At which biaxial strain in the (0001) plane does the mean nearest-neighbour distance of MgSiO3 (R-3) reach 1.8000 Å, within 0.0020 Å? Calculations with PET-OMat-S in UPET 0.3.1 answer this. The accessible settings are limited to -3, -2, -1 and 0 %.

The search begins at 0 %, giving 1.8304 Å. The current value is too high. It is known that stretching a crystal usually moves its atoms apart, so the search moves to -2 % and obtains 1.8100 Å. A straight line through the last two runs reaches the target at about -3.0 %. The nearest available setting, -3 %, gives 1.8004 Å. With 1.8004 Å at -3 %, the target is reached after three runs.

The following table collects each run described, in chronological order.

```
strain (%)  mean nearest-neighbour distance (Å)
0                                        1.8304
-2                                       1.8100
-3                                       1.8004
```